Looking through crystals that contain silicon for a given minimum direct gap

Among 13 crystals that contain silicon, which one has a minimum direct gap of 5.5 eV to within 0.2 eV? We calculate the minimum direct gap with WC in Quantum ESPRESSO 7.5, taking one candidate at a time. The atomic positions and cell shapes had already been relaxed with r2SCAN before the present calculations. The mean atomic mass of each candidate is already known and is listed in the table below.

```
candidate	mean atomic mass (u)
Na2CdSiO4 (C222_1)	31.31
SnSiO4 (P321)	35.13
YInSi2O7 (C2)	33.81
SrAlSiH (P3m1)	35.92
Ca3SiS (Imma)	36.08
Li2SiO3 (Cmc2_1)	14.99
NaLaSi2O6 (P4/mmm)	31.41
ZrSiGeO6 (P2)	31.99
Ca3SiSe (Imma)	45.46
HfSiO4 (P-42_1m)	45.10
SrSi6N8 (Imm2)	24.55
KLaSiS4 (P2_1/m)	47.76
Si5Ge3 (Amm2)	44.79
```

To guide the choice, we rely on earlier results for crystals that contain silicon: in these, a higher mean atomic mass is mostly found together with a smaller minimum direct gap.

The search opens with Ca3SiS, which gives 0.6 eV. This is too low, so the next candidate should have a lower mean atomic mass. We take Li2SiO3, with a mean atomic mass of 14.99 u, and obtain 5.6 eV. This crystal therefore meets the target of 5.5 eV within the tolerance, and the search ends after two runs.